Which of 10 crystals that contain iron has a maximum zone-centre phonon frequency without LO shift of 470 cm⁻¹, within 20 cm⁻¹? The maximum zone-centre phonon frequency without LO shift is calculated for one candidate at a time with SevenNet-l3i5 in SevenNet 0.13.0.

Already available for all candidates is the mean atomic mass, listed here.

| candidate | structure | mean atomic mass (u) |
|---|---|---|
| Fe3Co10Pd | P3m1 | 62 |
| CdFe2Ru | Heusler | 81 |
| La2TiFeS6 | Fm-3m | 57 |
| Fe3Pd3Pt2 | P-4m2 | 110 |
| GaInFeO4 | R3m | 43 |
| MnFeNiPt | Pmmm | 91 |
| Cr2FeRuN | P4/mmm | 55 |
| MnFe2NiB2 | Cmm2 | 41 |
| TlFeCo2 | Heusler | 95 |
| LiAlFe4Se8 | F-43m | 64 |

For crystals that contain iron, earlier results point to a trend: a higher mean atomic mass mostly comes with a lower maximum zone-centre phonon frequency without LO shift. The choice of candidates follows it.

The search begins with GaInFeO4, which gives 576 cm⁻¹. The next candidate, La2TiFeS6, has a higher mean atomic mass (57 u), as the last result was too high. It gives 480 cm⁻¹. Since the result falls within the tolerance of the target, this crystal is the answer and the search ends.